### Biaxial strain in the (100) plane as a control on the strain normal to the plane of PtRhMo2 (Pmm2)

Which biaxial strain in the (100) plane gives PtRhMo2 (Pmm2) a strain normal to the plane of 1.0 %, within 0.2 %, is the question here, and calculations with PBEsol in VASP 6.6.1 settle it. We restrict the runs to -1.6, -0.8, +0.8 and +1.6 %, and no intermediate settings are computed.

We begin at +0.8 % and obtain -0.9 %. The current result is too low, and a crystal that is stretched in a plane usually gets thinner across it. The next run therefore uses -1.6 % and yields 2.2 %. A straight line through the last two runs reaches the target at about -0.67 %. The nearest available setting is -0.8 %, and it gives 1.0 %. With this result inside the tolerance, the search concludes.